Locating a desired value of volume per atom among crystals of space group R3m

Among 12 crystals of space group R3m, a crystal with a volume per atom of 35.233 Å³, within 1.000 Å³, was sought by calculating the volume per atom of one candidate after another with LAK in VASP.

The table below gives the known mean atomic mass of every candidate.

\begin{tabular}{lr}
\hline
candidate & mean atomic mass (u) \\
\hline
NaAsSe2 & 64.0 \\
Al2O3 & 20.4 \\
GaAlP2 & 39.7 \\
Ti6VC2N5 & 30.9 \\
GeSiC2 & 31.2 \\
GaBP2 & 35.6 \\
HfTiPb2O6 & 73.7 \\
MgHgTe2 & 120.0 \\
Mg2AsCl & 39.7 \\
GaInSbAs & 95.3 \\
In2BiP & 117.4 \\
CsS3F & 49.6 \\
\hline
\end{tabular}

The choice was guided by earlier results for crystals of space group R3m, in which a higher mean atomic mass usually accompanied a larger volume per atom. A calculation for GaAlP2, the first candidate, yields 21.301 Å³. The result lies below the target, and the search moves to a higher mean atomic mass. For GaInSbAs (95.3 u) the calculation yields 30.369 Å³. Too low a value calls for a higher mean atomic mass, so In2BiP, with 117.4 u, follows and gives 33.712 Å³. As the value is below the target, MgHgTe2 is chosen next for its higher mean atomic mass of 120.0 u, and it gives 36.230 Å³. This crystal is therefore the one that was sought, and the search ended there.